We sought the strain along [100] under uniaxial stress at which the volume per atom of W3MoO12 (I4mm) reaches 13.94 Å³ to within 0.02 Å³, using PBEsol calculations in GPAW. Runs are available at -2.4, -1.2, 0, +1.2 and +2.4 % and at no other settings.

The search started at 0 %, where the value obtained was 13.90 Å³. The current result was too low, and given that stretching a crystal usually gives it more volume, the appropriate next setting was +1.2 %. This run returned 14.01 Å³. Although the target of 13.94 Å³ is bracketed by the results for 0 % and +1.2 %, two neighbouring settings, neither lies within the tolerance, so the search stops without a match. The closest result is 13.90 Å³, obtained with 0 %. Interpolating linearly, the target would be reached at roughly +0.4 %.